Targeting a prescribed density of ZnCd3SeS3 (R3m) via the biaxial strain in the (10-10) plane

At which biaxial strain in the (10-10) plane does ZnCd3SeS3 (R3m) attain a density of 4.886 g/cm³ (tolerance 0.007 g/cm³)? This is addressed with PET-OMat-S+D3(BJ) calculations performed in UPET. Calculations are available only at the following settings: 0, +0.8, +1.6 and +2.4 %.

An initial run at +2.4 % gives 4.797 g/cm³.

The result so far is too low. Given that stretching a crystal usually lowers its density, +1.6 % is chosen next and yields 4.831 g/cm³.

A straight line through the last two runs reaches the target at about +0.31 %. The nearest available setting, 0 %, gives 4.903 g/cm³.

The target lies between the results at 0 % and +1.6 %. The intermediate setting +0.8 % gives 4.866 g/cm³.

The target of 4.886 g/cm³ falls between the results of the adjacent settings 0 % and +0.8 %, and neither result lies within the tolerance, so no setting qualifies. The best available is 0 %, giving 4.903 g/cm³. Interpolating linearly gives an estimate of about +0.37 %.